Which pressure gives Al2In (I4/mmm) the wanted maximum zone-centre phonon frequency without LO shift

Runs with PBEsol in VASP determine at which pressure the maximum zone-centre phonon frequency without LO shift of Al2In (I4/mmm) equals 294 cm⁻¹, within 4 cm⁻¹. For this question, the workflow performs runs at 0, 4, 8 and 12 GPa and at no intermediate setting.

At 0 GPa, the first calculation yields 266 cm⁻¹. Because the first run already sits at an extreme setting and its value is too low, the search can only move in one direction. The next run takes 4 GPa and yields 295 cm⁻¹. With the result inside the tolerance around the target of 294 cm⁻¹, the search finishes after two runs.